Which of 8 crystals of space group Cmmm that contain oxygen had a lattice parameter a of 6.243 Å, within 0.004 Å? To find out, we calculated the lattice parameter a of one candidate at a time, using AM05 in VASP. For every candidate, the mean atomic mass was known in advance. It is given in the table below.

```
candidate  mean atomic mass (u)
HfSiGe2O8                    40
ZrSiGe2O8                    33
SiGe2SnO8                    35
ScNbO4                       34
TiSiO4                       23
HfSiO4                       45
HfTiSi2O8                    34
TiSiGe2O8                    29
```

Our choice was guided by earlier results for crystals of space group Cmmm that contain oxygen. In those, a higher mean atomic mass had mostly come with a larger lattice parameter a. The search started with HfTiSi2O8. The calculation gave 6.284 Å. Since the value was too high, the next candidate needed a lower mean atomic mass. We took ZrSiGe2O8 (33 u), which gave 6.246 Å. This was the crystal we had been looking for, so the search stopped here.